Which of 13 crystals that contain gallium reaches a band gap of 2.404 eV, within 0.100 eV? Candidates are calculated one after another with B3LYP in VASP. Before the calculations, each structure was relaxed with r2SCAN.

The table gives the known mean atomic mass of every candidate.

| candidate | structure | mean atomic mass (u) |
|---|---|---|
| Ga5SbAsP3 | R3m | 64 |
| AlGa2In2AsP4 | Cm | 59 |
| Ga3As2P | Imm2 | 65 |
| Sc2AlGaO6 | P-6m2 | 28 |
| ScAl2Ga3N6 | P-4m2 | 33 |
| Al2Ga3InN6 | P-4m2 | 38 |
| YScGa4N6 | Cm | 41 |
| AlGaIn2N4 | Ama2 | 48 |
| Ga7InSb8 | F-43m | 99 |
| ScGaN2 | Cm | 36 |
| Y6AlGaC2 | R-3m | 65 |
| YAl2Ga3N6 | P-4m2 | 36 |
| Y3GaN4 | R-3m | 49 |

The choice is guided by earlier results for crystals that contain gallium: where the mean atomic mass is higher, the band gap is mostly smaller.

The search starts with YAl2Ga3N6: band gap is 3.288 eV. The result is above target. Next is Y3GaN4, with a higher mean atomic mass of 49 u, giving 2.115 eV. Estimating linearly, the target corresponds to a mean atomic mass of about 46 u. AlGaIn2N4, at 48 u, is run next and gives 2.394 eV. The target is met within the tolerance, and this crystal ends the search.